At which biaxial strain in the (0001) plane does the in-plane stress of Al2SeS (P-6m2) reach 1.79 GPa, within 0.20 GPa? Calculations with PBE+D3(BJ) in GPAW are used to answer this question. Within this study, a crystal can be computed at -1.6, -0.8, +0.8 and +1.6 % only.

A first calculation at −1.6 % yields −2.12 GPa. It is well established that more stretching needs more tensile stress. As the current result was too low, the setting −0.8 % was the sensible next choice, and it returned −1.03 GPa.

Drawing a straight line through the last two points places the target near +1.27 %. The run is made at +1.6 %, the nearest possible setting, and returns 1.88 GPa. With this result inside the tolerance, the search is complete after three runs.